The task is to find the share of N replaced by C at which TaWN2 (Pmm2) has a lattice parameter c of 5.011 Å, to within 0.001 Å. Calculations with r2SCAN, run in the unnamed plane-wave code, are used for this. The admissible settings are 0, 4.17, 8.33 and 16.67 %, and no values between them are computed.

We begin at 4.17 %, which yields 5.017 Å. The target is lower than this. A second run, at 0 %, is needed to see in which direction to proceed, and it gives 5.011 Å. Since this value is within the tolerance, no further run is needed. In total, the search took two runs.